Calculations with HSE06 in VASP 6.6.1 are run on one candidate at a time to find which of 11 sheets that contain tellurium has an electron affinity of 4.755 eV, within 0.040 eV. The crystal structures used here had already been relaxed with PBE before these calculations were run.

Earlier calculations give the band gap of each candidate, and these values are listed in the following table.

```
candidate      band gap (eV)
MnBi2Te2Se2             1.37
In4Te2SeS               1.96
Bi4Te3Se3               1.33
FePTe3                  1.15
P2Te2S                  1.05
Bi2Sb2Te3SeS2           1.00
Zr2Hf2TeSe3S4           1.00
Zr2TeSe3                0.88
MnSb2Te2Se2             1.05
Ga2In2TeS3              1.95
BiSb3Te6                1.07
```

Since earlier results for sheets that contain tellurium show that those with a larger band gap mostly have a smaller electron affinity, the band gap served as a guide in choosing the next candidate. The first candidate is Zr2TeSe3, which gives 5.201 eV. The result is too high. A crystal with a larger band gap is chosen next, namely Bi4Te3Se3, with 1.33 eV, and the calculation gives 4.731 eV. This crystal is therefore the one the search was looking for, found after two runs.